## Setting the minimum direct gap of MgZnO2 (P3m1) through the choice of biaxial strain in the (10-10) plane

Find the biaxial strain in the (10-10) plane for which the minimum direct gap of MgZnO2 (P3m1) is 3.15 eV, to within 0.01 eV. The minimum direct gap comes from r2SCAN+D4 calculations in the unnamed code. The crystal structures were relaxed beforehand with r2SCAN, a different method from the one used here. The available settings are -3, -2, -1 and 0 %. There are no runs at any other setting.

Starting point: 0 %, which gives 3.00 eV.
Too low at an extreme setting means the search can only move one way. The next run uses -2 % and returns 3.10 eV.
A linear estimate from the last two runs gives about -3.0 %. The closest available setting is -3 %, and it gives 3.15 eV.
Inside the tolerance. The search finishes after three runs.